Tuning the strain normal to the plane of In4Se3S (P3m1) by biaxial strain in the (0001) plane

The question is at which biaxial strain in the (0001) plane the strain normal to the plane of In4Se3S (P3m1) comes to −0.85 % to within 0.20 %. It is answered by calculations with PBE+D3(BJ) in VASP 6.6.1. The protocol allows calculations at -2.4, -1.2, +1.2 and +2.4 % and at no intermediate or further settings.

At −1.2 % the first result is 0.91 %.

At this stage the result is too high, and a crystal that is stretched in a plane usually gets thinner across it. Setting +2.4 % is therefore run next. It gives −2.19 %.

Estimate (straight line through the last two runs): about +0.8 %. Next run at +1.2 %, nearest available. Result: −0.99 %.

That lies within the tolerance, and no further runs are needed.